The goal is a minimum direct gap of 1.327 eV for AlInCdO4 (Imma), within 0.020 eV. We look for the biaxial strain in the (001) plane that gives it. The runs use PBE in GPAW. Nothing between the listed points is computed. The available settings are -2.4, -1.2, 0, +1.2 and +2.4 %.

The search begins at 0 %, which gives 1.392 eV. The value is above the target. We do not yet know the direction, so the next run is at +2.4 %. That gives 1.241 eV. A linear estimate from the last two points puts the target near +1.0 %. We run at +1.2 %, the closest available setting. That gives 1.313 eV. This meets the target 1.327 eV within the tolerance. No more runs are needed.